**Searching films that contain magnesium for a wanted surface energy**

The task is to find, among 15 films that contain magnesium, one with a surface energy of 2.178 J/m² within 0.080 J/m². Each candidate is calculated in turn with PBEsol in VASP.

Known mean nearest-neighbour distances of the candidates, from earlier calculations, are listed below.

| candidate | crystal structure | film | mean nearest-neighbour distance (Å) |
|---|---|---|---|
| MgZnO2(010) | Cm | 8.2 Å | 1.9218 |
| MgZn3CdSe5(100) | Imm2 | 4.1 Å | 2.4064 |
| MgSnAs2(110) | I-42d | 8.6 Å | 2.5784 |
| Na2MgCl4(100) | Pbam | 6.9 Å | 2.5270 |
| MgTaN2(110) | P4/mmm | 6.5 Å | 2.1042 |
| MgAs2O6(100) | P4_2/mnm | 6.7 Å | 1.8041 |
| MgInBr3(001) | Pnma | 22.7 Å | 2.7327 |
| NaMgAs(001) | P4/nmm | 14.2 Å | 2.8245 |
| MgSiN2(110) | I-42d | 4.9 Å | 1.7671 |
| MgTa2O6(100) | P4_2/mnm | 4.7 Å | 1.8833 |
| Mg2ZnO3(001) | Immm | 17.9 Å | 2.0701 |
| MgAl2(10-11) | P-3m1 | 10.1 Å | 2.8331 |
| MgAg(110) | CsCl type | 7.0 Å | 2.7977 |
| Mg2Ag(001) | I4/mmm | 15.1 Å | 2.8186 |
| MgCdS2(110) | P4/mmm | 13.3 Å | 2.6061 |

Since earlier results for films that contain magnesium mostly pair a larger mean nearest-neighbour distance with a lower surface energy, this trend directs the search.

Starting with MgAl2(10-11), the result is 0.809 J/m².

To bring the value up, MgZnO2(010) is taken next, since its mean nearest-neighbour distance is smaller (1.9218 Å). The result is 1.265 J/m².

Since the value is too low, the search moves to a smaller mean nearest-neighbour distance. The choice is MgSiN2(110) (1.7671 Å), which gives 2.218 J/m².

The search therefore ends here, after three runs, with the crystal that reaches 2.178 J/m².